In this search, the setting that changes is the pressure, and the goal is a mean nearest-neighbour distance of 2.4271 Å for MnFe2Ni9 (Cmmm), within 0.0010 Å. All runs use PBEsol in VASP. Only the following settings can be computed: 0, 3, 6 and 9 GPa.

Starting at 0 GPa, the calculation returns 2.4564 Å.

With the current result too high, physics offers a clear hint: pressure usually brings the atoms closer together. Following that hint, the search moves to 6 GPa, which gives 2.4366 Å.

A straight line through the last two runs reaches the target at about 8.9 GPa. The nearest available setting is 9 GPa, which gives 2.4275 Å.

This is close enough to the target of 2.4271 Å, so the search stops after three runs.